Searching crystals that contain lanthanum for a target isotopically pure lattice thermal conductivity at 300 K

This page follows a search among 11 crystals that contain lanthanum for an isotopically pure lattice thermal conductivity at 300 K of 1.4 W/(m K), within 0.2 W/(m K). Each candidate gets its own PET-MAD-S 1.6 calculation in UPET. The known mean atomic mass of every candidate appears in the following table.

| candidate | structure | mean atomic mass (u) |
|---|---|---|
| LaOF | R-3m | 58.0 |
| NaLaSe2 | R-3m | 80.0 |
| CsLaTe2 | R-3m | 131.8 |
| La2O3 | R-3c | 65.2 |
| LaTaO4 | P2/c | 64.0 |
| KLaTe2 | R-3m | 108.3 |
| La2O3 | R-3 | 65.2 |
| KLaO2 | R-3m | 52.5 |
| LaAlO3 | R-3c | 42.8 |
| LaBi2ClO4 | P4/mmm | 82.0 |
| La2SeO2 | P-3m1 | 77.8 |

Earlier results for crystals that contain lanthanum show that those with a higher mean atomic mass mostly have a lower isotopically pure lattice thermal conductivity at 300 K. We use this to guide the choice.

We begin with LaAlO3 and obtain an isotopically pure lattice thermal conductivity at 300 K of 10.6 W/(m K). Since the value is too high, we try CsLaTe2, which has a higher mean atomic mass (131.8 u). It gives 1.5 W/(m K). That makes this crystal the one we want, and we stop here.